A target transverse speed of sound among crystals of space group I-4

Among 13 crystals of space group I-4, I looked for one with a transverse speed of sound of 3.860 km/s, give or take 0.040 km/s. Each candidate was calculated separately with PET-OMAD-S in UPET. For each candidate, the mean nearest-neighbour distance is already available from earlier calculations:

| candidate | mean nearest-neighbour distance (Å) |
|---|---|
| Tl2CdTe4 | 2.84 |
| Ba2WMoO8 | 1.94 |
| AlPS4 | 2.09 |
| CaGa2Se4 | 2.48 |
| Sr2WMoO8 | 1.91 |
| CaMo2PbO8 | 1.90 |
| AlInHgSe4 | 2.47 |
| SnSiO4 | 1.69 |
| BeSO4 | 1.50 |
| SiGe4SnPb2 | 2.53 |
| GaInAg2Te4 | 2.69 |
| Ca2WMoO8 | 1.89 |
| Ga2CdSe4 | 2.45 |

Among crystals of space group I-4, the earlier data show mean nearest-neighbour distance and transverse speed of sound mostly moving in opposite directions: a larger mean nearest-neighbour distance usually means a lower transverse speed of sound. The choice of candidates follows that. First up: Sr2WMoO8, with a transverse speed of sound of 2.375 km/s. That's too low, so next is a crystal with a smaller mean nearest-neighbour distance: SnSiO4, at 1.69 Å. It gives 2.209 km/s. SnSiO4 went in the opposite direction to what the mean nearest-neighbour distance suggested, so the mean nearest-neighbour distance is only a rough guide. Since the result is below the target, I picked a crystal with a smaller mean nearest-neighbour distance, BeSO4 with 1.50 Å, and got 3.848 km/s. It's within the tolerance, so this is the one. Total: three runs.